## Finding the biaxial strain in the (0001) plane that gives GeSn (P3m1) the wanted in-plane stress

Question: which biaxial strain in the (0001) plane brings the in-plane stress of GeSn (P3m1) to −1.7 GPa, within 0.3 GPa? We use PBEsol calculations in GPAW 26.7.0 to find out. Pick the setting from this list: -2.4, -1.2, +1.2 and +2.4 %. Other values cannot be run.

We start at +1.2 %. The result is 1.3 GPa. The value so far is too high. Since more stretching needs more tensile stress, we move to −2.4 %. It gives −2.6 GPa. A linear estimate from the last two runs gives about −1.6 %. The nearest setting available is −1.2 %. There we get −1.2 GPa. No setting meets the tolerance. The neighbouring settings −2.4 % and −1.2 % give results on either side of −1.7 GPa. The better of the two is −1.2 %, at −1.2 GPa. Linear interpolation puts the target near −1.6 %.

Here are all the runs, listed in the order in which they were done.

```
strain (%),in-plane stress (GPa)
1.2,1.3
-2.4,-2.6
-1.2,-1.2
```